# Search among crystals with the rock-salt structure for a wanted longitudinal speed of sound

We searched 12 crystals with the rock-salt structure for one with a longitudinal speed of sound of 5.918 km/s, within 0.100 km/s, calculating the longitudinal speed of sound of each candidate in turn with PBE in GPAW. The mean nearest-neighbour distance of each candidate was already known from earlier calculations and is listed below.

| candidate | mean nearest-neighbour distance (Å) |
|---|---|
| HfAs | 2.71 |
| TiAs | 2.59 |
| ZnTe | 2.88 |
| SrTe | 3.36 |
| HgTe | 3.07 |
| YSe | 2.88 |
| SrSe | 3.15 |
| LaP | 3.03 |
| MgO | 2.13 |
| CaS | 2.86 |
| YBi | 3.16 |
| YAs | 2.91 |

The choice of the next candidate followed earlier results for crystals with the rock-salt structure, in which a larger mean nearest-neighbour distance was mostly accompanied by a lower longitudinal speed of sound. HgTe was taken first, and its longitudinal speed of sound came out at 2.707 km/s. Since the value was too low, the next candidate had a smaller mean nearest-neighbour distance. This was HfAs, with a mean nearest-neighbour distance of 2.71 Å, and it gave 4.452 km/s. That was too low, so a crystal with a smaller mean nearest-neighbour distance came next: TiAs, whose mean nearest-neighbour distance was 2.59 Å. It gave 5.852 km/s. That result matched 5.918 km/s within the tolerance, so the search stopped after three runs.